Which biaxial strain in the (001) plane gives CsLaAl2Ge2 (Pmm2) a density of 4.67 g/cm³? A deviation of up to 0.01 g/cm³ is accepted. The density is calculated with SevenNet-0 in SevenNet. Runs are possible only at -1.2, 0, +1.2 and +2.4 %.

Start at −1.2 %. This gives 4.83 g/cm³. The value so far is too high. Since stretching a crystal usually lowers its density, the next setting is +1.2 %. It gives 4.72 g/cm³. A straight line through the last two results points to +2.3 %. The nearest setting we can use is +2.4 %. It gives 4.67 g/cm³. This is within the tolerance. The search ends.